Calculations with MEAM in LAMMPS 22 Jul 2025 are used to locate the strain along [100] under uniaxial stress at which the volume per atom of CuPt (P4mm) reaches 13.43 Å³ to within 0.01 Å³. Runs are limited to -4.5, -3, -1.5 and 0 %, and no intermediate settings are available.

We begin at 0 %, which gives 13.52 Å³. Physically, stretching a crystal usually gives it more volume. As the value so far is too high, the next run was made with -3 %, which yields 13.46 Å³. A straight line through the last two runs reaches the target at about -4.5 %. The nearest available setting is -4.5 %, which gives 13.43 Å³. The deviation from the target is now within the tolerance. In all, three runs were made.